Defect formation energy across cadmium vacancies in crystals that contain sulfur and the search for a target value

Which of these 11 cadmium vacancies in crystals that contain sulfur has a defect formation energy of 3.43 eV, within 0.08 eV? To find out, I calculate the defect formation energy for one candidate at a time with r2SCAN in the unnamed code.

We already have the maximum shift of a host atom of each candidate from earlier calculations. I have listed them here:

```json
[
  {"candidate": "Cd5TeSe2S2", "crystal structure": "I-4m2", "defect": "Cd vacancy (next to 4 S), cell of 29 atoms", "max. shift of a host atom (Å)": 0.19},
  {"candidate": "MgCdSeS", "crystal structure": "P3m1", "defect": "Cd vacancy, cell of 35 atoms", "max. shift of a host atom (Å)": 0.26},
  {"candidate": "MgCd5S6", "crystal structure": "P3m1", "defect": "Cd vacancy (site 3 of 5), cell of 47 atoms", "max. shift of a host atom (Å)": 0.11},
  {"candidate": "MgZnCd2S2O2", "crystal structure": "Amm2", "defect": "Cd vacancy, cell of 31 atoms", "max. shift of a host atom (Å)": 0.73},
  {"candidate": "ZnCd5Se2S4", "crystal structure": "Cm", "defect": "Cd vacancy (site 2 of 5), cell of 23 atoms", "max. shift of a host atom (Å)": 0.17},
  {"candidate": "Zn2Cd2HgS5", "crystal structure": "R3m", "defect": "Cd vacancy (site 2 of 2), cell of 29 atoms", "max. shift of a host atom (Å)": 0.20},
  {"candidate": "Zn5Cd5Te8S2", "crystal structure": "Cm", "defect": "Cd vacancy (site 4 of 5), cell of 39 atoms", "max. shift of a host atom (Å)": 0.29},
  {"candidate": "ZnCd3Te2S2", "crystal structure": "Cmm2", "defect": "Cd vacancy (site 1 of 2), cell of 31 atoms", "max. shift of a host atom (Å)": 0.73},
  {"candidate": "Cd4Hg2Se5S", "crystal structure": "Cm", "defect": "Cd vacancy (site 1 of 4), cell of 35 atoms", "max. shift of a host atom (Å)": 0.27},
  {"candidate": "Zn3Cd4SeS6", "crystal structure": "R3m", "defect": "Cd vacancy (site 2 of 4), cell of 41 atoms", "max. shift of a host atom (Å)": 0.19},
  {"candidate": "Cd3Se2S", "crystal structure": "Cm", "defect": "Cd vacancy (site 4 of 6), cell of 35 atoms", "max. shift of a host atom (Å)": 0.23}
]
```

The choice was guided by earlier results for cadmium vacancies in crystals that contain sulfur, where those with a larger maximum shift of a host atom mostly had a lower defect formation energy. Starting with the Cd vacancy in Zn3Cd4SeS6, the result was 4.24 eV. Too high, so the search moved to a larger maximum shift of a host atom. The next candidate, the Cd vacancy in Zn5Cd5Te8S2 with 0.29 Å, gave 2.52 eV. Drawing a straight line through the last two results, the target should lie near a maximum shift of a host atom of 0.24 Å. The closest remaining candidate is the Cd vacancy in Cd3Se2S (0.23 Å), which gave 3.96 eV. A straight line through the last two results puts the target at a maximum shift of a host atom of about 0.25 Å. Of the candidates left, the Cd vacancy in MgCdSeS comes nearest, at 0.26 Å, and it gave 3.93 eV. That is too high, so the next candidate has a larger maximum shift of a host atom: the Cd vacancy in Cd4Hg2Se5S, with 0.27 Å. It gave 3.47 eV. With 3.47 eV, the Cd vacancy in Cd4Hg2Se5S meets the target of 3.43 eV. In all, this took five runs.